Which share of Ge replaced by Si gives Ge2N2O (Cmc2_1) the band gap I wanted

I wanted to find the share of Ge replaced by Si at which Ge2N2O (Cmc2_1) has a band gap of 2.6 eV, give or take 0.1 eV, and used PBE in VASP to get there. For this I'm restricted to runs at 0, 25, 50, 75 and 100 %.

First I tried 100 %. That gives 4.9 eV.

With the first run placed at one end of the range of settings and its result too high, all remaining candidates lie on a single side. Among them, 50 % comes next, and it gives 3.7 eV.

From a linear estimate on the last two runs, the target should be at about 4 %. I went with 0 %, the nearest option, and it gives 2.6 eV.

That meets the target within the tolerance, after three runs.